## Searching crystals of space group P2/m for a target maximum zone-centre phonon frequency without LO shift

Search among 14 crystals of space group P2/m for one with a maximum zone-centre phonon frequency without LO shift of 659.5 cm⁻¹, with a tolerance of 20.0 cm⁻¹. The maximum zone-centre phonon frequency without LO shift of each candidate is calculated in turn, with MACE-MPA-0 in MACE 0.3.16. Below, each candidate with its mean atomic mass, which is known beforehand.

```
candidate    mean atomic mass (u)
InCu7O4                        52
Al7Co2Ni5                      43
Hf2TiTaN4                      80
Co2RhIr                       103
Al5Co                          32
Cu4SiSnO8                      38
ZnFe6Sn                        65
TiNbV2O8                       31
IrRu3O8                        52
AgW3                          165
CoCuPt2                       128
ZrSi3O8                        25
Ge2Sn4Se3S3                    79
Hf2TiCrN4                      64
```

Guiding the choice: in earlier results for crystals of space group P2/m, those with a higher mean atomic mass mostly had a lower maximum zone-centre phonon frequency without LO shift.

Starting with ZrSi3O8, the result is 886.7 cm⁻¹. Above target, so the next pick is ZnFe6Sn, whose mean atomic mass, 65 u, is higher. Result: 266.5 cm⁻¹. The linear estimate from the last two results is a mean atomic mass of about 40 u. Of the crystals left, Cu4SiSnO8, at 38 u, is nearest, and it gives 673.2 cm⁻¹. Close enough to 659.5 cm⁻¹. This crystal is the one, found after three runs.